### Target volume per atom of CaVO3 (cubic perovskite): scan over pressure

The volume per atom of CaVO3 (cubic perovskite) was to be brought to 10.935 Å³, within 0.030 Å³, by choice of the pressure. The runs used CHGNet 0.3.0 in the chgnet package. The set of settings was fixed in advance at 0, 3, 6, 9 and 12 GPa, so runs could be made at these values only.

The first run, at 0 GPa, gave 11.395 Å³. Because pressure lowers the volume per atom and the value so far was too high, the setting 6 GPa was tried next. It gave 11.065 Å³. From the last two runs, a linear estimate pointed to about 8.4 GPa. At 9 GPa, the nearest setting available, the result was 10.944 Å³. That met the target of 10.935 Å³ within the tolerance, so the search stopped.